Calculations with LDA in Quantum ESPRESSO are used to locate the share of Sc replaced by Pb at which the mean nearest-neighbour distance of ScS (rock salt) equals 2.76 Å to within 0.02 Å. Runs are available only at 0, 25, 50, 75 and 100 %.

At 25 %, the starting point, the result is 2.66 Å.

Below target. A second point at 0 % is needed to see the direction and gives 2.55 Å.

A straight line through the last two runs reaches the target at about 48 %. The nearest available setting, 50 %, gives 2.76 Å.

This is within the tolerance, and the search ends.